## Effect of thickness of a film with (100) faces on the ionisation energy of Li2CdSiO4 (C2/m)

The thickness of a film with (100) faces at which Li2CdSiO4 (C2/m) attains an ionisation energy of 2.699 eV, within 0.010 eV, is sought through calculations with PBEsol in Quantum ESPRESSO 7.5. Values exist only at 4.8, 9.6, 14.4 and 19.2 Å, with no intermediate settings.

At 9.6 Å the result is 2.960 eV.
The result exceeds the target, and a single run fixes no direction, so a trial at 14.4 Å is made, giving 2.729 eV.
A further step, to 19.2 Å, yields 2.705 eV.
The target of 2.699 eV is thus met within the tolerance.